The task is to find which of 13 crystals of space group P-43m has a maximum zone-centre phonon frequency without LO shift of 485.42 cm⁻¹, within 20.00 cm⁻¹. We calculate the maximum zone-centre phonon frequency without LO shift for one candidate at a time with PBEsol in the unnamed code.

Here are the volumes per atom of the candidates, all from earlier calculations.

```
candidate,volume per atom (Å³)
Ga4PN3,13.3
Zn4SeS3,20.0
Sn5C3,20.0
GaIn3N4,14.4
Mg3ZnTe4,32.0
BeCu3O4,9.8
Mg3BeTe4,30.2
Al4SbAs3,24.3
Mg3Pt3As4,20.8
In3BN4,12.4
Hf3GeO8,10.6
In4PN3,17.7
In7Au4Sn,23.4
```

Among crystals of space group P-43m, a larger volume per atom mostly goes with a lower maximum zone-centre phonon frequency without LO shift, according to earlier results. That helps us decide which candidate to try. The search begins with Al4SbAs3. Its maximum zone-centre phonon frequency without LO shift is 381.67 cm⁻¹. Too low. We pick Zn4SeS3, whose volume per atom is smaller at 20.0 Å³, and obtain 310.38 cm⁻¹. The result for Zn4SeS3 breaks the rule of thumb, a reminder that the volume per atom is not the only factor. The search continues. Since the result is too low, the next candidate should have a smaller volume per atom. We take Ga4PN3 (13.3 Å³) and get 553.17 cm⁻¹. Drawing a straight line through the last two points, we expect the target near a volume per atom of 15.2 Å³. We pick GaIn3N4 (14.4 Å³), the nearest remaining, and get 597.30 cm⁻¹. The result for GaIn3N4 breaks the rule of thumb, a reminder that the volume per atom is not the only factor. The search continues. We are above the target. The next crystal, In4PN3, has a larger volume per atom (17.7 Å³) and gives 488.33 cm⁻¹. This crystal meets the target of 485.42 cm⁻¹ within the tolerance, so we stop after five runs.